The aim is to find the strain along [100] under uniaxial stress that gives Fe2Ni9Pt (P4/mmm) a uniaxial stress of −1.5 GPa, to within 0.3 GPa. Runs with PET-OMat-S in UPET settle the question. Runs are available only at the following settings: -2, -1, +1 and +2 %.

Starting at +1 %, the calculation gives 1.5 GPa. The value so far is too high. Since more stretching needs more tensile stress, the next setting to try is −1 %, and it gives −1.5 GPa. The result lies within the tolerance, and the search is finished.